For a set of 14 crystals of four elements, a candidate with a band gap of 2.0 eV, within 0.2 eV, was sought. The calculations were performed with VASP 6.6.1 and HSEsol, one candidate at a time. The crystal structures had been relaxed beforehand with r2SCAN. The candidates are listed below together with their known mean atomic mass.

```
candidate    structure  mean atomic mass (u)
Mg2TaAlO6        Fm-3m                 35.25
Si2Sb3AsO14         P3                 36.02
MgHg2Te2Se        P3m1                126.61
Sr2NiWO6         Fm-3m                 51.38
Al2InBiAs2        P3m1                 87.93
Zn5CdTe5S         P3m1                 92.45
Sr2TiSnO6         I4/m                 43.78
YScGa2N4          P4mm                 41.17
Ba2TiPbO6       P4/mmm                 62.57
Ba2ZrTiO6         P4mm                 50.97
Sr2FeBiO6       P4/mmm                 53.61
VCuI2F            P2/m                 77.46
Zn3HgSe2S2        P3m1                 77.35
BaCaTi2O6         Amm2                 36.91
```

Among crystals of four elements, a higher mean atomic mass has been found in earlier results to go mostly with a smaller band gap, and the selection was guided accordingly.

The search was started with Zn3HgSe2S2, giving 1.7 eV. A crystal with a lower mean atomic mass was required, since the result was too low. For Ba2TiPbO6, with 62.57 u, the calculation yielded 2.0 eV. Since this result lies within the tolerance, the search was concluded with this crystal.